# Volume per atom of La2Zn6Ge3 (P-62m) as a function of share of Ge replaced by Sn

For La2Zn6Ge3 (P-62m), the volume per atom should be 22.4 Å³, within 0.1 Å³. Which share of Ge replaced by Sn gives this? PET-OMat-S calculations in UPET are used to find out. The available settings are 0, 33.3, 66.7 and 100 %, and no others.

Start at 66.7 %. The result is 21.5 Å³. This is below the target. With only one run, the direction is unclear. So we also run at 0 %. The result is 19.7 Å³.

Wrong direction. The next run is at 100 %, on the other side. It gives 22.4 Å³. The result is close enough to 22.4 Å³. The search ends after three runs.